The aim is the pressure that brings the density of AgSiB (P6_3/mmc) to 6.280 g/cm³ within 0.020 g/cm³. The calculations use PBEsol in Quantum ESPRESSO 7.5. Calculations are available only at 0, 2.5, 5, 7.5 and 10 GPa.

A first run at 0 GPa returns 5.912 g/cm³. It is known that pressure raises the density. As the result was too low, the search moved to 5 GPa and obtained 6.162 g/cm³.

Drawing a straight line through the last two results gives about 7.4 GPa for the target. At 7.5 GPa, the nearest setting available, the result is 6.273 g/cm³. The result meets the target of 6.280 g/cm³ within the tolerance, ending the search after three runs.